Among 12 crystals of space group P-3m1, one is to be found whose maximum zone-centre phonon frequency without LO shift equals 240.10 cm⁻¹ within a tolerance of 30.00 cm⁻¹. The candidates are calculated one after another, with MACE-MPA-0+D3(BJ) in MACE.

Below, each candidate is listed together with its known mean atomic mass.

| candidate | mean atomic mass (u) |
|---|---|
| BaHfAs2O8 | 49 |
| GaInTeSe | 98 |
| BaSr2Zr3O9 | 49 |
| BaSr2Hf3O9 | 66 |
| LaIn2PO6 | 50 |
| SiSn4Se10 | 86 |
| SnSiO4 | 35 |
| Sc2GaInS6 | 47 |
| GaInCu2O4 | 47 |
| BaSr2Ti3O9 | 40 |
| Al2CdSiO6 | 29 |
| MgH2O2 | 12 |

The selection is guided by earlier results for crystals of space group P-3m1, in which a higher mean atomic mass mostly accompanies a lower maximum zone-centre phonon frequency without LO shift.

The first candidate chosen is LaIn2PO6. Its maximum zone-centre phonon frequency without LO shift is calculated as 567.44 cm⁻¹. A value above the target calls for a crystal with a higher mean atomic mass. The choice falls on BaSr2Hf3O9 (66 u), which yields 810.93 cm⁻¹. The outcome for BaSr2Hf3O9 moves away from the target, so the mean atomic mass is seen to be an imperfect guide. The search is continued with the remaining candidates. Since the result exceeds the target, the next candidate should have a higher mean atomic mass. SiSn4Se10 is chosen (86 u), and 337.03 cm⁻¹ is obtained. From a linear estimate based on the last two results, the target should be met at a mean atomic mass near 90 u. The closest candidate left is GaInTeSe, with 98 u, for which 250.67 cm⁻¹ is obtained. This crystal meets the target within the tolerance, and no further candidates are examined after four runs.